# Search over share of Hf replaced by Ti for a given lattice parameter b in Hf (hcp)

For Hf (hcp), the share of Hf replaced by Ti that gives a lattice parameter b of 5.02 Å, within 0.02 Å, is sought here with PBEsol in Quantum ESPRESSO. Calculations can be carried out only at the following settings: 0, 25, 50, 75 and 100 %.

A first run at 75 % yields 5.13 Å. Too high so far. With only one run the direction is unknown, so 100 % is tried next and gives 5.03 Å. This is within the tolerance of the target, and the search ends.